A search of crystals of three elements for a given minimum direct gap

Which of 10 crystals of three elements reaches a minimum direct gap of 0.93 eV, within 0.07 eV? Candidates are calculated one after another with SCAN in VASP. Crystal structures were relaxed beforehand with rev-vdW-DF2.

Known mean atomic mass for all candidates is listed below.

| candidate | mean atomic mass (u) |
|---|---|
| AlBN2 (Pmma) | 16.5 |
| AlBN2 (P-6m2) | 16.5 |
| Bi2Te2Se (R-3m) | 150.4 |
| CaSn3O4 (Cm) | 57.5 |
| SnPbO2 (Imma) | 89.5 |
| GeSnS2 (Cmc2_1) | 63.9 |
| GeSnS2 (Pmc2_1) | 63.9 |
| GeSnSe2 (P2_1/m) | 87.3 |
| W2Se3S (P3m1) | 106.1 |
| Sn6SeO5 (Amm2) | 72.6 |

For crystals of three elements, earlier results link a higher mean atomic mass to a smaller minimum direct gap in most cases. This trend guides which candidate comes next. Starting with GeSnS2 (Cmc2_1), the calculated minimum direct gap is 1.22 eV. To bring the value down, Sn6SeO5 (mean atomic mass 72.6 u, so higher) is tried: 1.13 eV. From a straight line through the last two points, the target lies at a mean atomic mass of roughly 91.9 u. SnPbO2, with 89.5 u, comes closest and gives 1.95 eV. SnPbO2 shifted the value the wrong way. Mean atomic mass does not account for everything here. Bi2Te2Se follows, chosen for its higher mean atomic mass of 150.4 u. Result: 0.16 eV. The value is too low. W2Se3S, whose mean atomic mass is lower at 106.1 u, gives 0.98 eV. This is close enough to 0.93 eV. The crystal sought has been found after five runs.